At which share of P replaced by As does the formation energy of AlGa3In2P6 (Cm) come to -0.2771 eV/atom, within 0.0020 eV/atom? This question is addressed by PBEsol calculations performed with VASP 6.6.1. No settings other than 0, 16.7, 50, 83.3 and 100 % were included in the calculations.

A first run is performed at 100 % and gives -0.2732 eV/atom.
The starting setting lay at the end of the available range and produced a value that was too high. Only settings on one side are thus admissible, and 50 %, tested next, gives -0.3032 eV/atom.
The target lies between the results at 50 % and 100 %, so the next run is at 83.3 %, which yields -0.2778 eV/atom.
The result agrees with -0.2771 eV/atom to within the tolerance, so the search ends here, after three runs in total.

All calculations are summarised in the following table, in chronological order.

<table>
<tr><th>share replaced (%)</th><th>formation energy (eV/atom)</th></tr>
<tr><td>100</td><td>-0.2732</td></tr>
<tr><td>50</td><td>-0.3032</td></tr>
<tr><td>83.3</td><td>-0.2778</td></tr>
</table>